Out of 10 crystals of space group Pmn2_1 we seek one whose density is 4.854 g/cm³ to within 0.200 g/cm³, computing the density for one candidate at a time with r2SCAN+rVV10 in the unnamed plane-wave code.

The following table lists the candidates with their mean atomic mass, which is known beforehand.

| candidate | mean atomic mass (u) |
|---|---|
| HgSO4 | 49.44 |
| NiIrSi2 | 76.77 |
| SnO | 67.35 |
| PdPtSiGe | 100.55 |
| V2RuWO10 | 39.06 |
| AgBiPCl | 95.82 |
| CdSO4 | 34.74 |
| PbSO4 | 50.54 |
| CoAuSi2 | 78.02 |
| PtSnSb | 145.18 |

Earlier results for crystals of space group Pmn2_1 show that those with a higher mean atomic mass mostly have a higher density. This guides the choice of the next candidate.

Starting with NiIrSi2, the calculated density is 9.693 g/cm³.

The result lies above the target, which points to a lower mean atomic mass. The next candidate is CdSO4, with 34.74 u, and it gives 4.817 g/cm³.

CdSO4 is the crystal sought, with a value of 4.817 g/cm³ against a target of 4.854 g/cm³, found after two runs.